## Tuning the strain normal to the plane of SiO2 (rutile) by biaxial strain in the (001) plane

The question was at which biaxial strain in the (001) plane the strain normal to the plane of SiO2 (rutile) reaches -0.6 %, within 0.2 %. We answered it with PBE+D3(BJ) calculations in SIESTA. Calculations could be set up at -3, -1.5, +1.5 and +3 % and at no other settings.

At -1.5 %, the first calculation gave 0.8 %. Because a crystal that is stretched in a plane usually gets thinner across it and the last result was too high, the next setting followed directly: +1.5 %. Its run gave -0.7 %. This was close enough to -0.6 %, which ended the search after two runs. Interpolated between the runs, exactly -0.6 % would be reached at about +1.30 %.